For SiGeSn2 (R3m), the question is which strain along [11-20] under uniaxial stress gives a volume per atom of 28.976 Å³, to within 0.030 Å³. It is answered with PBE calculations in VASP 6.6.1. Only the following settings can be calculated: -1.2, 0, +1.2 and +2.4 %.

The search starts at −1.2 %, which gives 28.897 Å³.

Current value: too low. As stretching a crystal usually gives it more volume, the search turns to +1.2 %, which returns 29.203 Å³.

The target lies between the results at −1.2 % and +1.2 %, so the next run is at 0 %, between them. It gives 29.054 Å³.

The search ends without a match. The target of 28.976 Å³ falls between the results for neighbouring settings −1.2 % and 0 %, yet both miss the tolerance. 0 % comes closest, with 29.054 Å³, and linear interpolation puts the target near −0.6 %.

The complete set of runs, listed in the order performed, is as follows.

| strain (%) | volume per atom (Å³) |
|---|---|
| −1.2 | 28.897 |
| 1.2 | 29.203 |
| 0 | 29.054 |